Screening crystals that contain gallium for a target minimum direct gap

We looked for a crystal with a minimum direct gap of 4.426 eV, give or take 0.100 eV, among 13 crystals that contain gallium. Candidates were calculated one by one with PBE+SOC in GPAW 26.7.0. Before these calculations, all structures had been relaxed with PBEsol.

The table below gives the known mean atomic mass of each candidate.

```
candidate          mean atomic mass (u)
AlGa2As3 (Cm)                      65.2
Sc3GaO6 (R3)                       30.1
AlGa2BN4 (P-42m)                   29.2
GaN (wurtzite)                     41.9
GaAlAs2 (Pmn2_1)                   61.6
AlGa2P3 (Cm)                       43.2
GaIn3O6 (R3)                       51.0
Y2GaN3 (P3m1)                      48.3
GaP (zinc blende)                  50.3
Ga3AsP2 (Imm2)                     57.7
Ga3SbP2 (I-4m2)                    65.5
GaAlAs2 (P-4m2)                    61.6
Ga4InSb2P3 (Cm)                    73.0
```

Earlier results for crystals that contain gallium show that those with a higher mean atomic mass mostly have a smaller minimum direct gap. This helps decide which candidate to try next.

1. The search begins with Ga4InSb2P3, at 0.343 eV.
2. Since that is too low, we pick Sc3GaO6, whose mean atomic mass is lower at 30.1 u. Its result is 4.464 eV.

That matches the target of 4.426 eV, so the search ends here.